At which pressure does the band gap of CS2 (rutile) reach 2.5 eV, within 0.1 eV? Calculations with HLE16 in VASP 6.6.1 answer this. A word on the structures: they were relaxed with HSE06+D3 before the calculations reported here. Calculations are available only at the following settings: 0, 2, 4 and 6 GPa.

Starting at 2 GPa, we find 3.1 eV. That lies above the target, but from one point we cannot yet tell the direction. A second run at 0 GPa gives 3.6 eV. A linear estimate from the last two runs places the target near 4.4 GPa. We take the nearest available setting, 4 GPa, and obtain 2.8 eV. Drawing a straight line through the last two results, we expect the target at about 5.5 GPa. The closest setting we can use is 6 GPa. It gives 2.5 eV. With this result inside the tolerance, the search is complete. It took four runs.